## A screen of crystals that contain cadmium for a chosen elastic constant C33

Which of 13 crystals that contain cadmium has an elastic constant C33 of 67.53 GPa, within 5.00 GPa? To answer this, we run PET-OMat-S calculations in UPET, one candidate at a time. The following table shows the mean nearest-neighbour distance of the candidates, which earlier calculations provide.

| candidate | mean nearest-neighbour distance (Å) |
|---|---|
| Mg3Zn2CdTe6 (P3m1) | 2.7535 |
| CdCo3O4 (P-4m2) | 2.0303 |
| Mn2CdNi (P4/mmm) | 2.6167 |
| CdCoIrSi (P4mm) | 2.5206 |
| Zn4CdSe3S2 (R3m) | 2.4298 |
| Cd5Hg3SeS7 (R3m) | 2.5854 |
| Be3CdSeS3 (R3m) | 2.1885 |
| Cd2TeS (P3m1) | 2.6481 |
| K4CdP2 (R-3m) | 2.9369 |
| Li2Cd2AsN (R3m) | 2.3694 |
| CaCdSn2 (P4/mmm) | 3.3286 |
| MgCd2SeS2 (P3m1) | 2.5585 |
| CdAs2O6 (P-31m) | 1.9207 |

Among crystals that contain cadmium, a larger mean nearest-neighbour distance mostly goes with a lower elastic constant C33, according to earlier results. This guides which candidate I pick next.

The first candidate is MgCd2SeS2, and its elastic constant C33 is 84.42 GPa.

Because the result is too high, we move to a larger mean nearest-neighbour distance and choose Cd2TeS (2.6481 Å). Its result is 70.63 GPa.

That is close enough to 67.53 GPa, and the search ends with this crystal.